Finding the strain along [0001] under uniaxial stress at which LiAlO2 (R-3m) reached a chosen minimum direct gap

We searched for the strain along [0001] under uniaxial stress at which LiAlO2 (R-3m) had a minimum direct gap of 9.261 eV, allowing a deviation of 0.008 eV. All runs used G0W0@PBE in VASP 6.6.1. We did not relax the structures in this step. They had already been relaxed with PBEsol. We could only run calculations at -0.5, 0, +0.5 and +1 %, so we limited the search to these settings.

As a starting point we chose 0 %. The result was 9.363 eV.

We were above the target and did not yet know the direction, so we tested +0.5 %. The result was 9.311 eV.

We drew a straight line through the last two results. It crossed the target at about +0.98 %, so we ran the nearest available setting, +1 %, and got 9.259 eV.

This was within the tolerance, so the search stopped here.